# Matching a target electron affinity within sheets that contain antimony

Our aim is a crystal with an electron affinity of 4.020 eV, within 0.100 eV, among 9 sheets that contain antimony. We calculate candidates one after the other with r2SCAN+D3(BJ) in GPAW. The table shows the band gap of every candidate, taken from earlier calculations.

```
candidate             form  band gap (eV)
In2Bi2Sb2Te9  single layer           0.51
Ge3Sb2O9      single layer           4.75
AgSbP2Se6         2 layers           1.46
Sb2Se3        single layer           0.79
SbPO4         single layer           5.04
Sb2S3             3 layers           1.52
Sb4Te5Se      single layer           0.77
Sb2Te2Se          2 layers           0.60
Bi2Sb2Te5Se       2 layers           0.63
```

The choice follows a trend from earlier results for sheets that contain antimony: where the band gap is larger, the electron affinity is mostly smaller.

Our first calculation, for Sb4Te5Se, yields an electron affinity of 4.249 eV.

To bring the value down, we take Sb2Se3, a crystal with a larger band gap of 0.79 eV. The result is 4.760 eV.

For Sb2Se3, the value moves the wrong way despite its band gap. So band gap is not the only factor, and the search continues. We are above the target and move to a larger band gap: AgSbP2Se6, at 1.46 eV, yields 4.089 eV.

This crystal is the one the search looks for, so it ends here.